Calculations with HSE06@PBE, carried out in GPAW 26.7.0, are used to find the share of S replaced by Se that brings the band gap of Na2Cd3S4 (P-43m) to 1.735 eV, within 0.030 eV. All structures were first relaxed with PBEsol. Calculations are available only at the following settings: 0, 25, 50, 75 and 100 %.

A first calculation at 75 % returns 1.835 eV.

Since one run cannot show the direction, a second is made at 100 % after this high value. It returns 1.754 eV. Here the result is close enough to 1.735 eV to fall within the tolerance, which ends the search.